At which biaxial strain in the (001) plane does the Fermi velocity of Ga2Cu (P4/mmm) reach 10.791 ×10⁵ m/s, within 0.020 ×10⁵ m/s? Calculations with PW91 in FLEUR are used to find out. The geometries come from an earlier relaxation with PBEsol. For this, the options are -2.25, -1.5, -0.75 and 0 %, with nothing outside that list.

Run one is at 0 % and comes out at 10.653 ×10⁵ m/s. Run one used an extreme setting, and its value was too low. That leaves settings on one side only, and -0.75 % comes next, giving 10.785 ×10⁵ m/s. That is within tolerance of the target, so the search stops here after two runs.